Target: a longitudinal speed of sound of 5.507 km/s, within 0.100 km/s, among 11 crystals that contain tungsten. Method: MACE-MPA-0 in MACE, one candidate per run. The table below summarises the volume per atom for each candidate, taken from earlier calculations.

```json
[
  {"candidate": "ZrTa3WC5 (Cm)", "volume per atom (Å³)": 11.35},
  {"candidate": "TiTaW2 (P4/mmm)", "volume per atom (Å³)": 16.58},
  {"candidate": "NbWSi3Ge (Cm)", "volume per atom (Å³)": 14.41},
  {"candidate": "ZrWBi2O8 (C2)", "volume per atom (Å³)": 13.96},
  {"candidate": "MnW3 (R-3m)", "volume per atom (Å³)": 15.22},
  {"candidate": "Ti2W3Si4 (C2/m)", "volume per atom (Å³)": 14.49},
  {"candidate": "VCr2WN4 (P3m1)", "volume per atom (Å³)": 8.94},
  {"candidate": "TaW2Mo (P2/m)", "volume per atom (Å³)": 16.49},
  {"candidate": "WMo (CsCl type)", "volume per atom (Å³)": 15.84},
  {"candidate": "Hf3WO8 (C2/m)", "volume per atom (Å³)": 12.69},
  {"candidate": "WMoC (Pna2_1)", "volume per atom (Å³)": 12.59}
]
```

Among crystals that contain tungsten, a larger volume per atom has mostly gone together with a lower longitudinal speed of sound in earlier results. The search uses this as a guide. Candidate 1 is NbWSi3Ge, giving 6.895 km/s. Since the value is too high, the next crystal should have a larger volume per atom. The choice is TaW2Mo, at 16.49 Å³, and it yields 5.461 km/s. The result matches the target of 5.507 km/s within the tolerance, and this crystal is the one sought. The search ends after two runs.